The lattice parameter c of CaZrPd2Pb (Cmmm) should reach 3.5054 Å, within 0.0020 Å. The pressure needed for this is found by PET-OMAD-S calculations in UPET 0.3.1. Results can be obtained for 0, 1, 2 and 3 GPa, but not for intermediate or other settings.

The first run, at 0 GPa, gives 3.5210 Å. Because pressure usually shortens the lattice parameters, a value that is too high points to the next setting, 2 GPa. It gives 3.4905 Å.

A straight line through the last two runs reaches the target at about 1.0 GPa. The nearest available setting, 1 GPa, gives 3.5057 Å. This lies within the tolerance, and the search is complete.